### A search over pressure for the wanted lattice parameter c of NaMnPO4 (Pnma)

Which pressure brings the lattice parameter c of NaMnPO4 (Pnma) to 4.84 Å? We accept anything within 0.01 Å. To find out, we run r2SCAN+rVV10 in the unnamed code. There are runs at 0, 3, 6, 9 and 12 GPa. Those are the only settings we can use.

Start with 0 GPa. The value comes out at 4.96 Å. The value came out too high. What we know is that pressure usually shortens the lattice parameters. So 3 GPa is the sensible next step. It gives 4.92 Å. A linear estimate from the last two points puts the target near 9.0 GPa. We run at 9 GPa, the closest available setting. That gives 4.86 Å. The last two runs define a straight line. That line reaches the target around 11.0 GPa. So we go to 12 GPa, which gives 4.83 Å. That result falls inside the tolerance. The search ends here, with four runs in total.